Setting thickness of a film with (010) faces to reach a given surface energy in MoSiGe (Fdd2)

Search over thickness of a film with (010) faces for MoSiGe (Fdd2). Goal: surface energy = 1.725 J/m² within 0.006 J/m². Runs: PBEsol, GPAW. Runs are available only at 4.4, 6.6, 8.8 and 11 Å.

Run 1, at 4.4 Å: 1.912 J/m². Result of the first run is above the target. That run already sat at the limit of the range, so the search can only move one way. 8.8 Å gives 1.722 J/m². This is within the tolerance around the target of 1.725 J/m², so the search ends here after two runs.